The question is which of 17 crystals of space group C2 has a formation energy of -0.8811 eV/atom, within 0.1000 eV/atom. The formation energy is calculated with MACE-MPA-0 in MACE, one candidate at a time. Previous calculations have already provided the volume per atom of all candidates, as shown here:

```
candidate      volume per atom (Å³)
YSc2Al2GaN6                   10.86
Ti2Si3Ge                      14.53
ZrNbSi2Ge2                    16.34
SrAg4PbO4                     18.98
TaNb3Sb4                      21.53
HfTi                          19.69
NaLiTaNbO6                    13.54
SiGe2PbO8                     16.76
Sn4Pb6Te6Se3S                 32.13
LuScSi2O7                     12.26
Li2Ga2TeS3                    22.80
In2CuAgTe2Se2                 30.15
AlGa3InAs5                    24.81
Cu2GePbSe2S2                  22.75
Mg2Zn3CdO6                    12.98
SrCaZr2Nb4O16                 12.58
Pd5PtC2                       13.62
```

Earlier results for crystals of space group C2 show that those with a larger volume per atom mostly have a higher formation energy. That is a useful guide when choosing the next candidate.

Starting with NaLiTaNbO6, the result is -2.6795 eV/atom. That is too low, so the next candidate should have a larger volume per atom: Li2Ga2TeS3, with 22.80 Å³. It gives -0.9078 eV/atom. So this crystal is the one, found after two runs.